**Surface energy screening across films that contain niobium**

Which of these 11 films that contain niobium reaches a surface energy of 1.864 J/m², to within 0.100 J/m²? Candidates were calculated one by one, PBEsol in Quantum ESPRESSO.

For reference, here is the mean nearest-neighbour distance of every candidate, taken from earlier calculations:

| candidate | crystal structure | film | mean nearest-neighbour distance (Å) |
|---|---|---|---|
| TaNb2C3(010) | Immm | 8.9 Å | 2.13 |
| YNbO4(001) | P2_1 | 15.8 Å | 2.01 |
| LiNbO3(0001) | R-3 | 14.2 Å | 1.92 |
| TaNbAsP(100) | Imm2 | 6.7 Å | 2.47 |
| NbRuO4(100) | Cmmm | 13.0 Å | 1.94 |
| Sc2TaNbO8(001) | Immm | 10.3 Å | 1.97 |
| Nb3CN2(010) | Amm2 | 18.3 Å | 2.07 |
| Ti2NbN3(110) | I4/mmm | 4.3 Å | 2.08 |
| TaNbO5(010) | Cm | 7.7 Å | 1.87 |
| Li2NbSbO6(010) | Amm2 | 13.3 Å | 1.89 |
| TiNbAlC(10-10) | P-3m1 | 13.3 Å | 2.28 |

Earlier results for films that contain niobium show that those with a larger mean nearest-neighbour distance mostly have a higher surface energy. That guides the choice here.

Starting with TaNbO5(010), the surface energy comes out as 0.685 J/m². That is below target. Next is Ti2NbN3(110), with a larger mean nearest-neighbour distance of 2.08 Å. Result: 1.447 J/m². Fitting a line through the last two results gives a mean nearest-neighbour distance of roughly 2.19 Å. Of the remaining crystals, TaNb2C3(010) comes closest with 2.13 Å, and gives 1.766 J/m². That is close enough to 1.864 J/m² to be within the tolerance, so this crystal is the one sought.